At which biaxial strain in the (010) plane does the net spin moment per atom of Co8PdRu (P2/m) come to 1.23 μB, within 0.01 μB? Calculations with rev-vdW-DF2, run in VASP 6.6.1, are used to answer this. A separate PBEsol relaxation preceded these calculations. Calculations are possible at -3, -2, -1 and 0 % and at no other setting.

A first run at -1 % gives 1.27 μB. Too high. Since one run does not show which way to go, -2 % is tried next and gives 1.23 μB. This result lies within the tolerance, so no further runs are needed. Total: two runs.